## Adjusting the isotropic strain to set the volume per atom of ZnS (wurtzite)

For ZnS (wurtzite), we searched for the isotropic strain yielding a volume per atom of 18.58 Å³ within 0.02 Å³, with each run calculated at the PBE level in the unnamed plane-wave code. Runs can be carried out only at -2.71, -2.62, -1.69, -1.24, -0.85, 0 and +5.88 %, with no intermediate settings.

The search starts at -2.62 % with a result of 18.64 Å³.

So far the value is too high. It is known that a stretched lattice has more volume per atom, and the search therefore continues with -2.71 %, for which we obtain 18.59 Å³. Since this is within the tolerance, the search is complete after two runs.